It was to be determined at which share of O replaced by S the maximum zone-centre vibration frequency of MgZn4O5 (Imm2) comes to 578 cm⁻¹ within 10 cm⁻¹. Calculations were performed with the unnamed code at the r2SCAN level. No runs can be carried out except at 0, 40, 60, 80 and 100 %.

The first run, at 60 %, gave 539 cm⁻¹. With the value below the target and only one run available, a second point was required. At 40 %, 548 cm⁻¹ was obtained. As the last step fell short in the correct direction, the next run was performed at 0 %. It gave 585 cm⁻¹. With 585 cm⁻¹ at 0 %, the target of 578 cm⁻¹ is met. The search required three runs.